### Matching a set bulk modulus across crystals of the WC type

The target is a bulk modulus of 315.17 GPa, within 9.00 GPa. The candidates are 13 crystals of the WC type. One candidate at a time is calculated with SevenNet-0 in SevenNet. The formation energy of every candidate is known from earlier calculations. It is listed below.

| candidate | formation energy (eV/atom) |
|---|---|
| CuAg | 0.13 |
| FePd | -0.06 |
| RhW | -0.22 |
| CoCu | 0.14 |
| MoC | -0.08 |
| NbN | -0.99 |
| MoN | -0.42 |
| TaC | -0.25 |
| CoRh | 0.08 |
| CoW | 0.08 |
| NiPd | 0.07 |
| HfN | -1.49 |
| CuRh | 0.07 |

For crystals of the WC type, the formation energy and the bulk modulus tend to move in opposite directions. A higher formation energy usually means a lower bulk modulus. The search uses this pattern. Candidate one is NiPd. The calculated value is 165.03 GPa. The target is higher. Hence NbN is tried, whose formation energy is lower at -0.99 eV/atom. Its value is 316.39 GPa. This crystal meets the target of 315.17 GPa. The search ends here.